The question is at which biaxial strain in the (11-20) plane the volume per atom of Ta2W3CN4 (P-6m2) reaches 10.91 Å³, within 0.03 Å³. I answered it with r2SCAN calculations in VASP 6.6.1. The calculations can only be done at -2, -1, 0, +1 and +2 %. Any answer has to come from that set.

First run: 0 %, giving 10.61 Å³. As the value is too low and stretching a crystal usually gives it more volume, the search shifts to +1 %. That run gave 10.77 Å³. A straight-line fit to the last two runs points to about +1.9 %. The nearest setting is +2 %, with a result of 10.92 Å³. That's within the tolerance, so the search is done.